Screening single layers that contain chlorine by minimum direct gap

The aim is to find, among 11 single layers that contain chlorine, one whose minimum direct gap is 2.058 eV within 0.100 eV. Candidates are done one at a time, with PBE in CP2K.

For each candidate, the mean nearest-neighbour distance is already known from earlier calculations. The values follow.

```
candidate,mean nearest-neighbour distance (Å)
TiCdCl6,2.41
Hf4BrN4Cl3,2.29
CdCl2,2.68
CdSnCl6,2.53
AgPb4ClO4,2.33
Ti4BrN4Cl3,2.17
GaClO,2.32
MgCl2,2.55
In4N3Cl3,2.26
Zr4BrN4Cl3,2.33
BiClO,2.61
```

The candidates are single layers that contain chlorine. In earlier results for such crystals, a larger mean nearest-neighbour distance mostly went with a larger minimum direct gap. This rule guides the search.

The search starts with CdCl2. The result is 3.923 eV.

The value is too high. So the next pick is CdSnCl6, whose mean nearest-neighbour distance is smaller, at 2.53 Å. It gives 2.743 eV.

A straight line through the last two results reaches the target at a mean nearest-neighbour distance near 2.44 Å. The closest candidate still left is TiCdCl6 (2.41 Å), which gives 2.053 eV.

Its value meets the target of 2.058 eV. This is the crystal that was looked for.